To establish the biaxial strain in the (001) plane at which the volume per atom of ScNbPb2O6 (Amm2) equaled 14.9 Å³ to within 0.1 Å³, a series of LAK calculations was run in VASP. Only the settings -2, -1, 0, +1 and +2 % were available for the calculations.

The starting point was 0 %, with a result of 14.5 Å³. The result was too low, so the next setting was taken on the side indicated by the relation that stretching a crystal usually gives it more volume. +1 % was then calculated, giving 14.7 Å³. A linear estimate from the last two runs placed the target near +2.0 %. The run at +2 %, the closest available setting, yielded 14.9 Å³. This met the target of 14.9 Å³ within the tolerance, completing the search after three runs.